A search is made among 13 crystals of space group I-42m for a formation energy of -0.43 eV/atom, within 0.10 eV/atom. One candidate at a time is calculated, with r2SCAN in the unnamed code.

Earlier calculations give the following values of volume per atom for the candidates.

| candidate | volume per atom (Å³) |
|---|---|
| KAg2AsO4 | 15.288 |
| CdCu2GeTe4 | 28.658 |
| VAg3O4 | 15.167 |
| SrLaZr2O6 | 13.964 |
| BeCd3S4 | 22.050 |
| ZrHf3O8 | 11.146 |
| GaAgHg2Te4 | 33.047 |
| InAgHg2Te4 | 34.783 |
| Ag2HgSiTe4 | 31.605 |
| Ga4GeSn3 | 21.969 |
| ZnAl2SiAs4 | 22.183 |
| Li2HgSiTe4 | 30.593 |
| TlAgHg2Te4 | 35.395 |

Earlier results for crystals of space group I-42m show that those with a larger volume per atom mostly have a higher formation energy. This was used to guide the choice. The search starts with Ag2HgSiTe4, for which a formation energy of -0.14 eV/atom is obtained. Too high. Next comes CdCu2GeTe4, whose volume per atom is smaller (28.658 Å³). Result: -0.23 eV/atom. A linear estimate from the last two results places the target near a volume per atom of 22.109 Å³. The closest remaining candidate, BeCd3S4 at 22.050 Å³, gives -0.90 eV/atom. The value lies below the target. A larger volume per atom is therefore sought, and ZnAl2SiAs4, at 22.183 Å³, gives -0.45 eV/atom. This crystal matches the target, so the search is stopped. Total: four runs.